Reaching a set in-plane stress in AlGaIn4As6 (Cm) by adjusting the biaxial strain in the (001) plane

This section searches for the biaxial strain in the (001) plane at which AlGaIn4As6 (Cm) has an in-plane stress of 1.8 GPa, within 0.2 GPa. The runs use PET-MAD-S 1.6+D3(BJ) in UPET. At present, the runs are limited to -1.6, -0.8, +0.8 and +1.6 %.

First, at −1.6 %: −2.0 GPa.

The value so far is too low. Since more stretching needs more tensile stress, the next run uses +0.8 %, which gives 1.0 GPa.

A linear estimate from the previous two runs gives about +1.44 %. Next comes +1.6 %, the nearest available setting, with 1.9 GPa.

This is within the tolerance, so the search ends here.